### Which biaxial strain in the (0001) plane gives MoS2 (P6_3/mmc) the mean nearest-neighbour distance we want

Here's the question. At what biaxial strain in the (0001) plane does the mean nearest-neighbour distance of MoS2 (P6_3/mmc) reach 2.4154 Å, within 0.0010 Å? We answer it with vdW-DF-C09 calculations in SIESTA. We can't pick any setting we like. We can run at -1, 0, +1 and +2 %, and only there.

We start at 0 %. That gives 2.4080 Å. So far the value is too low. We know that stretching a crystal usually moves its atoms apart. So the next setting is +2 %. It gives 2.4221 Å. A linear estimate from the last two runs says about +1.0 %. Closest available is +1 %. It gives 2.4148 Å. Close enough to 2.4154 Å. We can stop.

To sum up, here are all the runs in the order we made them.

| strain (%) | mean nearest-neighbour distance (Å) |
|---|---|
| 0 | 2.4080 |
| 2 | 2.4221 |
| 1 | 2.4148 |